## Searching single layers for a wanted electron affinity

Here we have 12 single layers, and we want the one whose electron affinity is 3.938 eV, give or take 0.090 eV. The electron affinity of each candidate gets calculated with SCAN in VASP 6.6.1, one after the other. Just so it's clear where the structures come from, they had been relaxed with r2SCAN beforehand, not with the method used for these values.

So we start from what earlier calculations give for the band gap of each candidate:

| candidate | band gap (eV) |
|---|---|
| Pt3Te4S2 | 0.520 |
| AlTe | 1.756 |
| Tl2O | 1.117 |
| PbBr2 | 3.060 |
| Pt3Te2Se2S2 | 0.932 |
| Hf3TiS8 | 1.109 |
| Zr3TiS8 | 1.134 |
| Hf2SeS3 | 1.334 |
| SnPHO3 | 4.567 |
| CdBr2 | 3.886 |
| Al3GaTe4 | 1.586 |
| AlGa3Te4 | 1.258 |

Going by earlier results for single layers, those whose band gap is larger mostly have an electron affinity that is smaller. That steers the next pick.

We start with SnPHO3, whose electron affinity comes out as 1.866 eV.

The result lies below the target. The next candidate therefore has a smaller band gap, namely AlTe at 1.756 eV, and gives 3.243 eV.

Below the target. Next is Pt3Te2Se2S2, whose band gap is smaller at 0.932 eV, giving 4.342 eV.

From a straight line through the last two results, we'd want a band gap around 1.235 eV. That points to AlGa3Te4 (1.258 eV), with a result of 3.902 eV.

Here we have it: this crystal is the one we wanted.